Using PBE in Quantum ESPRESSO, we search for the pressure that gives KAgBr2 (P-3m1) a band gap of 2.31 eV, within a tolerance of 0.01 eV. Before these calculations, the crystal structures were relaxed with a different method, r2SCAN. In this set of calculations, runs are possible at 0, 1, 2 and 3 GPa and nowhere in between.

Our first calculation is at 0 GPa, and it gives 2.26 eV.

We started at the edge of the range and landed too low. From here the search can only go one way, so we try 1 GPa. This gives 2.31 eV. So 1 GPa does it, with 2.31 eV. That took two runs.